Our target is a density of 6.25 g/cm³, within 0.10 g/cm³, among 10 crystals of space group P4mm that contain germanium. The density is calculated one crystal at a time with PBE in GPAW 26.7.0.

We start from the known mean atomic mass of each candidate:

| candidate | mean atomic mass (u) |
|---|---|
| Zr2Ge2PBr | 73 |
| Zr2Ge2PI | 81 |
| CoNiSi2Ge2 | 53 |
| TaWSi2Ge2 | 94 |
| YPd3Ge | 96 |
| Zn2GeAsP | 62 |
| Zr2Ge2PF | 63 |
| Zn2GeSbP | 71 |
| Zr2Ge2PCl | 66 |
| Ta2Mo2Si7Ge | 69 |

We can use a trend from earlier results. For crystals of space group P4mm that contain germanium, the density is mostly higher where the mean atomic mass is higher. Our first calculation, for YPd3Ge, gives 8.58 g/cm³. Above the target, so we choose Zr2Ge2PI, whose mean atomic mass of 81 u is lower, and obtain 6.40 g/cm³. Too high, so we move to a lower mean atomic mass and try Zr2Ge2PBr (73 u), which gives 6.35 g/cm³. So Zr2Ge2PBr is our crystal, at 6.35 g/cm³, found after three runs.